**Finding the strain along [001] under uniaxial stress that gives YSc2AlN4 (I4/mmm) a chosen mean nearest-neighbour distance**

The question is which strain along [001] under uniaxial stress brings the mean nearest-neighbour distance of YSc2AlN4 (I4/mmm) to 2.074 Å, within 0.003 Å. Calculations with PET-MAD-S 1.6 in UPET 0.3.1 answer it. The available settings are -3.6, -2.4, -1.2 and 0 %. No others can be run.

The first run, at -1.2 %, gives 2.118 Å. The value so far is too high. It is known that stretching a crystal usually moves its atoms apart. This points to -2.4 %. The run there gave 2.097 Å. Fitting a straight line to the last two points puts the target at about -3.7 %. The run at -3.6 %, the nearest option, gives 2.075 Å. The result lies within the tolerance. No further runs are needed.